Tuning VW2Si6 (C2/m) to a chosen Debye temperature by varying the share of Si replaced by Ge

The question here is at which share of Si replaced by Ge the Debye temperature of VW2Si6 (C2/m) reaches 476.87 K, within 6.00 K. We answer it with MACE-MPA-0 calculations in MACE. Runs can be done at 33.3, 50, 83.3 and 100 %, but not at any setting in between or beyond.

Our starting point is 33.3 %, which gives 565.75 K. The value from the first run, taken at one end of the settings, is too high. Settings on one side are all that is left to try. Next comes 50 %, giving 522.56 K. From a straight line through the two latest results, the target should be reached at about 68 %. Running at 83.3 %, the nearest option, gives 476.87 K. This lies within the tolerance, and we stop here after three runs.